Calculations with revPBE in the unnamed code are made one candidate at a time to find which of 10 crystals with the zinc-blende structure has a lattice parameter a of 5.72 Å, within 0.08 Å. The candidates and their known mean atomic mass are as follows.

| candidate | mean atomic mass (u) |
|---|---|
| GaN | 42 |
| HgS | 116 |
| BeTe | 68 |
| CdSe | 96 |
| HgTe | 164 |
| HgSe | 140 |
| BP | 21 |
| AlN | 20 |
| SiC | 20 |
| GaAs | 72 |

As a guide, earlier data on crystals with the zinc-blende structure show that the lattice parameter a is mostly larger for those whose mean atomic mass is higher.

The first candidate is SiC, with a calculated lattice parameter a of 4.40 Å. The value lies below the target, so CdSe, whose mean atomic mass is higher at 96 u, is calculated next. It gives 6.26 Å. A straight line through the last two results puts the target at a mean atomic mass of about 74 u. Of the remaining candidates, GaAs comes nearest (72 u) and gives 5.79 Å. This crystal therefore meets the criterion, and the search stops after three runs.